### Which of the crystals that contain lithium has the wanted transverse speed of sound

Question: which of 10 crystals that contain lithium has a transverse speed of sound of 2.14 km/s, within 0.10 km/s? The transverse speed of sound is calculated with SevenNet-0 in SevenNet, one candidate at a time.

Already known for all candidates is the mean atomic mass:

```
candidate,structure,mean atomic mass (u)
Li3SbO4,I4/mmm,26
Li4Ag4SO3,Imm2,45
Li2ScInO4,I-4m2,30
Li2AlGaO4,C2/m,22
Li2Ga2TeS3,C2,47
LiInO,P4/mmm,46
LiTaTe2,P6_3/mmc,111
Li3AsO4,I4/mmm,20
Li4TaNb2BiO12,R3,40
LiYbRhSb,F-43m,101
```

For crystals that contain lithium, earlier results suggest that the transverse speed of sound is mostly lower where the mean atomic mass is higher, so the choice follows the mean atomic mass.

Li2AlGaO4 comes first. Its transverse speed of sound is 4.10 km/s. To come down, the next choice is LiYbRhSb, whose mean atomic mass of 101 u is higher. It gives 1.80 km/s. To go up, the next choice is Li2Ga2TeS3, whose mean atomic mass of 47 u is lower. It gives 2.07 km/s. This is the crystal that was wanted, and the search ends.